One candidate at a time, LDA calculations in SIESTA give the effective electron mass of 12 crystals that contain oxygen, with the aim of reaching 0.18 mₑ within 0.01 mₑ. The calculations start from structures that had been relaxed beforehand with PBE.

Earlier calculations give the following minimum direct gap for each of the candidates.

| candidate | structure | minimum direct gap (eV) |
|---|---|---|
| Sr2ZrHfO6 | P4/mmm | 3.6 |
| K3TaNb2O9 | P4mm | 2.2 |
| Mg2ScGa3O8 | Cm | 2.4 |
| NaLiNb2O6 | R3 | 3.1 |
| Ba2CaTi3O9 | P4/mmm | 2.0 |
| ZnCdSn2O4 | Imm2 | 1.3 |
| ZrTiPb2O6 | Amm2 | 2.2 |
| MgZn7O8 | Pm | 1.1 |
| Cs2Al2SO3 | R-3m | 3.3 |
| SiCO4 | P4/nbm | 1.2 |
| MgZnGe2O6 | Pmc2_1 | 2.1 |
| Sr2ZrHfO6 | I4/m | 3.7 |

Among crystals that contain oxygen, a larger minimum direct gap has mostly gone with a larger effective electron mass in earlier results, and the search uses this as a guide.

The first result is that of Ba2CaTi3O9: 0.56 mₑ.

With the value too high, a candidate with a smaller minimum direct gap follows. SiCO4, whose minimum direct gap is 1.2 eV, gives 0.31 mₑ.

This is above the target, and MgZn7O8 is chosen next for its smaller minimum direct gap of 1.1 eV. It yields 0.18 mₑ.

The crystal therefore meets the condition, and no further candidates need to be checked.